Here we have 10 films with (001) faces that contain iridium, and we want the one whose density of states near the Fermi level is 1.0 states/eV per atom, within 0.1 states/eV per atom. We'll compute density of states near the Fermi level candidate by candidate with PBEsol in Quantum ESPRESSO.

For each candidate, the mean nearest-neighbour distance is already known from earlier calculations, as shown in the table.

```
candidate	crystal structure	film	mean nearest-neighbour distance (Å)
Ir3SiGe2(001)	–	9 Å, Si at the surface	2.4105
IrSi(001)	Pnma	12.6 Å	2.3936
IrGe(001)	–	9 Å, Ge at the surface	2.4526
Ir3Ge2Pb(001)	–	9 Å, Pb at the surface	2.4913
NbIrSi(001)	Pnma	10.9 Å	2.4683
IrO2(001)	I4_1/amd	4.8 Å	1.9583
PtIr3(001)	Pmmn	10.9 Å	2.6281
Ir(001)	fcc	9.6 Å	2.6481
IrS2(001)	Pa-3	11.3 Å	2.3043
GaIr3Ge2(001)	–	9 Å, Ga at the surface	2.4529
```

Looking at earlier results for films with (001) faces that contain iridium, we see that a larger mean nearest-neighbour distance usually comes with a higher density of states near the Fermi level. That tells us where to look. We start with NbIrSi(001), and its density of states near the Fermi level comes out at 0.7 states/eV per atom. Since the result is below the target, we pick Ir(001) with its larger mean nearest-neighbour distance of 2.6481 Å. That gives 1.0 states/eV per atom. This one meets the target of 1.0 states/eV per atom within the tolerance, which makes it the crystal we were after.